This example shows how to search 13 crystals of four elements for a formation energy of −0.7739 eV/atom, to within 0.0800 eV/atom, by calculating the formation energy of one candidate at a time with PBE in VASP 6.6.1.

Earlier calculations give the mean nearest-neighbour distance for every candidate, as shown here.

| candidate | mean nearest-neighbour distance (Å) |
|---|---|
| MnAlInCu (P4mm) | 2.652 |
| TaW2Si5Ge (Cm) | 2.644 |
| ZnHgC2O6 (R-3) | 1.495 |
| V2PbP4O14 (P-1) | 1.624 |
| CrCoIrPb (F-43m) | 2.728 |
| CrCuGe2O6 (R3) | 1.924 |
| CaCdSeS (Pmm2) | 2.658 |
| ZrHf3P3C (Amm2) | 2.460 |
| TaVTe4Se4 (P2) | 2.705 |
| HfTi3As3C (R3m) | 2.473 |
| HfIn2GeO7 (Cm) | 1.904 |
| Na6SbPS8 (P-4) | 2.480 |
| NaYZnN2 (I4mm) | 2.021 |

Among crystals of four elements, a larger mean nearest-neighbour distance has mostly gone with a higher formation energy in earlier results, and this helps us decide what to try next.

Our first calculation is for CrCuGe2O6, and it gives −1.4161 eV/atom.

Too low. Following the rule of thumb, we move to a larger mean nearest-neighbour distance and try ZrHf3P3C (2.460 Å), which gives −1.1565 eV/atom.

That falls short of the target, so we choose a candidate with a larger mean nearest-neighbour distance, namely TaVTe4Se4 at 2.705 Å. The calculation gives −0.3329 eV/atom.

Fitting a straight line to the last two results, we expect the target near a mean nearest-neighbour distance of 2.574 Å. We try TaW2Si5Ge, the nearest remaining candidate at 2.644 Å, and get −0.2897 eV/atom.

Against the rule of thumb, TaW2Si5Ge takes us further from the target. This shows that mean nearest-neighbour distance is not the only thing that matters, but we continue. We are above the target, so we go to HfTi3As3C, whose mean nearest-neighbour distance is smaller at 2.473 Å. This gives −0.7503 eV/atom.

This lies within the tolerance, so we have found our crystal after five runs.